At which strain along [100] under uniaxial stress does the band gap of Si3Ge (C2/m) reach 0.602 eV, within 0.004 eV? This is determined by calculations with r2SCAN+rVV10 in VASP. The crystal structures had been relaxed with PBE before these calculations. No settings other than -0.75, 0, +0.75 and +1.5 % were considered in the calculations.

The search is started at +0.75 %, where 0.647 eV is obtained. The result lies above the target. To find the direction, a second run is performed at 0 %, which yields 0.684 eV.

By a linear estimate from the last two runs, the target lies at about +1.66 %. The run is made at the nearest available setting, +1.5 %, and gives 0.604 eV. The target 0.602 eV is thereby reached within the tolerance, and no further runs were made.